Search over biaxial strain in the (001) plane for a target mean nearest-neighbour distance of WMo2S6 (Cm)

For WMo2S6 (Cm), the biaxial strain in the (001) plane is varied until the mean nearest-neighbour distance comes to 2.3892 Å within 0.0020 Å. Method: PET-MAD-S 1.6+D3(BJ), program: UPET 0.3.1. Runs are possible only at the following settings: -1.5, 0, +1.5 and +3 %.

The first run is made at +1.5 %. Result: 2.4156 Å. Because stretching a crystal usually moves its atoms apart, and the value obtained so far is too high, the search was moved to 0 %. This run gave 2.4025 Å. By a straight line through the two latest results, the target lies at about -1.5 %. The run at -1.5 %, nearest to it, gives 2.3903 Å. The result lies within the tolerance of the target, so the search was ended after three runs.